Among 14 films that contain vanadium, we look for a density of states near the Fermi level of 0.81 states/eV per atom within 0.03 states/eV per atom. Candidates are run one after another, with PBEsol in the unnamed code.

Here is the mean nearest-neighbour distance of each candidate, taken from earlier calculations.

<table>
<tr><th>candidate</th><th>crystal structure</th><th>film</th><th>mean nearest-neighbour distance (Å)</th></tr>
<tr><td>Ti2VO5(001)</td><td>–</td><td>10 Å, V at the surface</td><td>1.8669</td></tr>
<tr><td>Nb2VWO8(010)</td><td>Cmm2</td><td>10.2 Å</td><td>1.9316</td></tr>
<tr><td>V8Pt(101)</td><td>I4/mmm</td><td>5.7 Å</td><td>2.4121</td></tr>
<tr><td>VNi2(100)</td><td>Immm</td><td>7.5 Å</td><td>2.3836</td></tr>
<tr><td>VCo6Ge6(10-11)</td><td>P6/mmm</td><td>3.7 Å</td><td>2.2960</td></tr>
<tr><td>NbVN2(110)</td><td>Cmc2_1</td><td>3.9 Å</td><td>2.0023</td></tr>
<tr><td>VWN2(100)</td><td>Imm2</td><td>8.4 Å</td><td>2.0419</td></tr>
<tr><td>VMoN2(10-10)</td><td>P-3m1</td><td>4.8 Å</td><td>2.0109</td></tr>
<tr><td>Nb2V2CN3(100)</td><td>Imm2</td><td>4.3 Å</td><td>1.9959</td></tr>
<tr><td>Hf2V2SO7(010)</td><td>–</td><td>13 Å, S at the surface</td><td>1.9789</td></tr>
<tr><td>VGe2(11-20)</td><td>P6_222</td><td>6.3 Å</td><td>2.5239</td></tr>
<tr><td>V5S4(101)</td><td>I4/m</td><td>11.8 Å</td><td>2.2966</td></tr>
<tr><td>TiV2C2(11-20)</td><td>R-3m</td><td>10.3 Å</td><td>1.9764</td></tr>
<tr><td>V2AlFe3(101)</td><td>–</td><td>11 Å, Fe at the surface</td><td>2.3494</td></tr>
</table>

Among films that contain vanadium, mean nearest-neighbour distance and density of states near the Fermi level mostly rise together: a larger mean nearest-neighbour distance tends to mean a higher density of states near the Fermi level. This guides our choice. The first candidate is Nb2VWO8(010). Its density of states near the Fermi level comes out as 0.42 states/eV per atom. This is too low, so we pick a crystal with a larger mean nearest-neighbour distance: VCo6Ge6(10-11), at 2.2960 Å. It gives 1.22 states/eV per atom. From the last two results, a straight line gives about 2.1092 Å for the mean nearest-neighbour distance. We take VWN2(100) (2.0419 Å) and get 0.43 states/eV per atom. Summary: no hit. Expected mean nearest-neighbour distance: between 2.0419 Å and 2.2960 Å, based on the results and the search rule. Untried candidates in that range: none. Closest result: VWN2(100), with 0.43 states/eV per atom.